# RbCl (rock salt): finding the pressure for a given volume per atom

Problem: at which pressure does the volume per atom of RbCl (rock salt) reach 31.93 Å³, to within 0.30 Å³? This is answered by calculations with r2SCAN in VASP. Only 0, 1.5, 3, 4.5 and 6 GPa may be used as settings for the runs.

Run 1 at 6 GPa: 29.31 Å³.

The current result is too low. Given that pressure lowers the volume per atom, 3 GPa is the sensible next choice, and it yields 31.78 Å³. This falls within the tolerance, which ends the search.